This memo tracks a search over 10 crystals of space group Imm2. Target effective hole mass: 0.27 mₑ, within 0.01 mₑ. Runs use r2SCAN in the unnamed plane-wave code, one crystal at a time.

Minimum direct gap for each candidate, known from earlier calculations:

```json
[
  {"candidate": "Al2Ga2InP5", "minimum direct gap (eV)": 1.742},
  {"candidate": "Al2Se2S", "minimum direct gap (eV)": 2.745},
  {"candidate": "ZnCd4Te5", "minimum direct gap (eV)": 1.219},
  {"candidate": "Y2Sc2Ga2InN7", "minimum direct gap (eV)": 1.603},
  {"candidate": "Cd5TeSe3S", "minimum direct gap (eV)": 0.912},
  {"candidate": "AlGa2N3", "minimum direct gap (eV)": 2.958},
  {"candidate": "Al2Ga2InN5", "minimum direct gap (eV)": 1.918},
  {"candidate": "Al3SbAsP", "minimum direct gap (eV)": 1.577},
  {"candidate": "Al5As2P3", "minimum direct gap (eV)": 1.674},
  {"candidate": "Al2Ga2InAs5", "minimum direct gap (eV)": 1.178}
]
```

Earlier results for crystals of space group Imm2 show that a larger minimum direct gap mostly goes with a larger effective hole mass. This guides the choice. Run 1 is Al2Ga2InAs5. The effective hole mass comes out at 0.19 mₑ. The value falls short. A crystal with a larger minimum direct gap should help. ZnCd4Te5, at 1.219 eV, gives 0.21 mₑ. Too low, so we look for a larger minimum direct gap. Al3SbAsP has 1.577 eV. It gives 0.27 mₑ. This crystal fits the target 0.27 mₑ. The search ends here, after three runs.